### Screening crystals that contain germanium for a target effective hole mass

Which of 10 crystals that contain germanium has an effective hole mass of 0.741 mₑ, within 0.070 mₑ? The effective hole mass is calculated with LDA in VASP 6.6.1, one candidate at a time.

The minimum direct gap of the candidates, from earlier calculations, is as follows.

```
candidate	structure	minimum direct gap (eV)
Si4GeC5	R3m	2.65
Ca2GeO4	I4/mmm	3.91
ZrHfGe2O8	I-4m2	4.09
Si4GePbN8	R3m	1.10
Mg4GeBr4	P-43m	0.61
HfSi4GeN8	R3m	1.46
Hf2SiGeO8	C2/m	1.60
BaGeCO	P3m1	1.06
Ge5SnN8	R-3m	1.52
SiGe2	Pmn2_1	0.45
```

For crystals that contain germanium, earlier results show that minimum direct gap and effective hole mass mostly rise together: a larger minimum direct gap usually means a larger effective hole mass. The choice follows from this.

1. For the first candidate, ZrHfGe2O8, the calculation gives 2.286 mₑ.
2. Too high. A smaller minimum direct gap should help, so the next candidate is Ge5SnN8, with a minimum direct gap of 1.52 eV. It gives 0.814 mₑ.
3. From a straight line through the two latest results, we expect the target near a minimum direct gap of 1.39 eV. The nearest remaining candidate is HfSi4GeN8, with 1.46 eV, which gives 0.702 mₑ.

This is the crystal we were looking for, so the search ends here.